# A search over biaxial strain in the (010) plane for a chosen volume per atom of ZrWMo2N4 (P2/m)

For ZrWMo2N4 (P2/m), the question was at which biaxial strain in the (010) plane its volume per atom would equal 10.471 Å³, to within 0.020 Å³. Runs with PBEsol in VASP were made to answer it. Only the settings -2, -1, 0, +1 and +2 % were available for the runs.

The first run, at 0 %, gave 10.341 Å³.

At this stage the result was too low. It is known that stretching a crystal usually gives it more volume, so the search moved to +1 %. There the value was 10.470 Å³.

This met the target within the tolerance, which concluded the search.